We want the biaxial strain in the (0001) plane at which the strain normal to the plane of HfTa4C5 (R-3m) reaches -0.5 %, within 0.1 %. PET-OMAD-S calculations in UPET answer this. The runs exist for -1, -0.5, +0.5 and +1 %, and for no other settings.

Run one uses -0.5 % and yields 0.5 %. Physics points the way here: a crystal that is stretched in a plane usually gets thinner across it. With the value too high, we pick +1 %. The result is -0.9 %. The last two runs give a linear estimate of about +0.57 %. We choose +0.5 %, the closest setting, and find -0.5 %. This lies within the tolerance of the target, so the search ends.